Looking for the strain along [111] under uniaxial stress that puts the lattice thermal conductivity at 300 K of BeSe (zinc blende) at 112.9 W/(m K) to within 0.5 W/(m K), using PBEsol calculations in VASP 6.6.1. The available settings are limited to -1.5, -0.75, 0, +0.75 and +1.5 %, and the answer must be sought among these.

At +0.75 % the first run comes out at 107.4 W/(m K).

Too low so far. To see which direction helps, a second run at -0.75 %: 112.0 W/(m K).

The last step helped but didn't reach the target. Next, -1.5 %, with 113.2 W/(m K).

That is within the tolerance, so the search stops here after three runs.